### Locating the pressure that yields a desired volume per atom for CaHf2PbO6 (Amm2)

We determine the pressure at which CaHf2PbO6 (Amm2) attains a volume per atom of 13.09 Å³ to within 0.04 Å³, using r2SCAN in VASP. Only the settings 0, 2.5, 5 and 10 GPa are admissible for the calculations.

The search begins at 0 GPa, with a result of 13.53 Å³. 2.5 GPa is chosen next because the value is too high and pressure lowers the volume per atom. This run gives 13.29 Å³. From a straight line through the last two runs, the target lies near 4.6 GPa. Running at the nearest setting, 5 GPa, yields 13.08 Å³. The search is complete after three runs, since this value matches the target within the tolerance.

All runs described above are listed below in the order performed.

```
pressure (GPa)  volume per atom (Å³)
0                              13.53
2.5                            13.29
5                              13.08
```